At which biaxial strain in the (0001) plane does the in-plane stress of Sn5Se4S (R-3m) reach 0.4 GPa, within 0.1 GPa? I answer this with PBEsol calculations in VASP 6.6.1. I can give results for -1, -0.5, +0.5 and +1 % only, since these are the settings at which runs are possible.

Starting at −0.5 %, I get −0.4 GPa. Because more stretching needs more tensile stress and the current value is too low, the next setting to try is +1 %. It gives 0.8 GPa. A straight line through the last two runs reaches the target at about +0.50 %. The nearest available setting is +0.5 %, which gives 0.4 GPa. With this, the search is done. The result is within the tolerance, and it took three runs.